# The biaxial strain in the (010) plane at which MnFeNi5Pd (Immm) reaches a chosen density

Problem: find the biaxial strain in the (010) plane for which the density of MnFeNi5Pd (Immm) is 9.486 g/cm³, within 0.020 g/cm³. Method: calculations with PBEsol, carried out in the unnamed code. Calculations can only be carried out at the following settings: -1.2, 0, +1.2 and +2.4 %.

Starting at 0 %, we obtain 9.335 g/cm³.

The value so far is too low. Since stretching a crystal usually lowers its density, the next setting to try is -1.2 %, which gives 9.477 g/cm³. Since this value lies within the tolerance, no further run is needed.